The question is at which pressure the volume per atom of Ta2NbAl12W (Pmmm) reaches 14.521 Å³, within 0.080 Å³. Calculations with PBEsol in the unnamed plane-wave code answer it. Each run must use one of the settings 0, 5, 10 and 20 GPa.

A first calculation at 0 GPa yields 15.405 Å³.

The value so far is too high. It is known that pressure lowers the volume per atom. The next setting is chosen on the side this points to. That setting is 5 GPa. It gives 14.902 Å³.

A straight line through the last two runs reaches the target at about 8.8 GPa. The nearest available setting is 10 GPa. It gives 14.470 Å³.

This is close enough to the target. No further runs are needed.